Objective: a mean nearest-neighbour distance of 2.5911 Å ± 0.0030 Å for W (bcc), reached by adjusting the thickness of a film with (311) faces. Method: spline MEAM, run in LAMMPS. Only 3.8, 4.8, 5.8 and 6.7 Å are available as settings for the runs.

Run 1 at 4.8 Å: 2.5630 Å. Below target. A run at 6.7 Å is added to determine the direction and returns 2.5992 Å. The target is between the runs at 4.8 Å and 6.7 Å, so 5.8 Å follows and returns 2.5925 Å. The search ends here, since the result is close enough to the target. Total: three runs.